The target is a mean nearest-neighbour distance of 2.3834 Å for Mg2ZnCdSeS3 (Cm), within 0.0010 Å, and the setting to be found is the biaxial strain in the (001) plane. All runs use LDA in CP2K. Runs are possible at -2.4, -1.2, 0, +1.2 and +2.4 % and at no other setting.

A first run at 0 % gives 2.3901 Å.

The value so far is too high. Since stretching a crystal usually moves its atoms apart, the next run moves to -2.4 %, which gives 2.3779 Å.

From the last two runs, a linear estimate places the target near -1.3 %. The run at -1.2 %, the nearest available setting, gives 2.3838 Å.

This meets the tolerance, and no further runs are needed.